Setting the volume per atom of YAuO2 (R-3m) by share of O replaced by S

The target is a volume per atom of 25.840 Å³ for YAuO2 (R-3m), within 0.500 Å³. To find the share of O replaced by S that gives it, runs with PBEsol in SIESTA 5.4.2 were made. Runs are restricted to 0, 50, 75 and 100 %, and no intermediate settings can be computed.

Starting at 0 %, the calculation yields 16.269 Å³. Because the opening run already used the outermost setting and came out too low, the search could move in one direction only. The next run used 75 %, with the result 20.312 Å³. Still short of the target after a step in the right direction, the search moves on to 100 %, which gives 26.108 Å³. Since the result falls within the tolerance of the target, the search ends. An interpolation between the runs places exactly 25.840 Å³ at about 98.8 %.